# Finding the biaxial strain in the (100) plane that gives ZrCu (Cmcm) a chosen in-plane stress

The aim is to find the biaxial strain in the (100) plane at which ZrCu (Cmcm) has an in-plane stress of -2.6 GPa, within 0.5 GPa. The runs use PBEsol in GPAW. Calculations are available only at -3, -1.5, +1.5 and +3 %.

The first run is made at +3 %. The result is 4.9 GPa. So far the value was too high. The search moved to -1.5 % because more stretching needs more tensile stress. This run gave -2.7 GPa. This is within the tolerance, and the search ended.